Which of 12 crystals that contain gallium has a cohesive energy of 4.801 eV/atom, within 0.080 eV/atom? We calculate the cohesive energy one candidate at a time with PBEsol in VASP. These calculations start from structures that had already been relaxed with r2SCAN. The table below gives the known mean atomic mass of every candidate.

<table>
<tr><th>candidate</th><th>structure</th><th>mean atomic mass (u)</th></tr>
<tr><td>GaN</td><td>wurtzite</td><td>42</td></tr>
<tr><td>GaAgSe2</td><td>P-4m2</td><td>84</td></tr>
<tr><td>LiGaO2</td><td>R3m</td><td>27</td></tr>
<tr><td>GaAgO2</td><td>R-3m</td><td>52</td></tr>
<tr><td>Ga2S3</td><td>Imm2</td><td>47</td></tr>
<tr><td>AgGaS2</td><td>P3m1</td><td>60</td></tr>
<tr><td>Be2GaCuS4</td><td>I-42m</td><td>35</td></tr>
<tr><td>GaAs</td><td>wurtzite</td><td>72</td></tr>
<tr><td>Ga2Te3</td><td>Imm2</td><td>104</td></tr>
<tr><td>GaAlN2</td><td>P3m1</td><td>31</td></tr>
<tr><td>GaAs</td><td>zinc blende</td><td>72</td></tr>
<tr><td>GaAlN2</td><td>Pmc2_1</td><td>31</td></tr>
</table>

We choose candidates with one rule in mind: in earlier results for crystals that contain gallium, those with a higher mean atomic mass mostly had a lower cohesive energy.

Candidate one: GaAgO2. Result: 4.513 eV/atom.

The result is below the target, which points to a crystal with a lower mean atomic mass. For GaN, with a mean atomic mass of 42 u, the value obtained is 4.832 eV/atom.

The result is close enough to 4.801 eV/atom, so we have found the crystal we were after.